Which of the crystals of space group P-62m that contain phosphorus meets the density requirement

Which of 12 crystals of space group P-62m that contain phosphorus has a density of 6.8 g/cm³, within 0.2 g/cm³? To answer this, the density is calculated with PET-OMAD-S in UPET for one candidate after another. The following table gives the mean atomic mass of every candidate. These values are known beforehand.

| candidate | mean atomic mass (u) |
|---|---|
| CaHgP | 91 |
| Mg4PBr5 | 53 |
| BaBPF10 | 28 |
| Ta6AsP5 | 110 |
| Mg4PCl5 | 31 |
| BaNaP | 64 |
| Ti3P2Te3 | 74 |
| SrP | 59 |
| ZrRuP | 74 |
| Ti3P2S3 | 38 |
| Mg4PI5 | 76 |
| ScRuP | 59 |

For crystals of space group P-62m that contain phosphorus, earlier results indicate that the density is mostly higher where the mean atomic mass is higher. The choice of candidates follows this trend.

A first calculation for BaBPF10 gives a density of 3.2 g/cm³. That is too low. A candidate with a higher mean atomic mass is needed, so SrP (59 u) comes next and gives 3.6 g/cm³. This is too low, so the next candidate has a higher mean atomic mass: CaHgP, whose mean atomic mass is 91 u. It gives 7.0 g/cm³. This crystal meets the requirement, and the search ends here.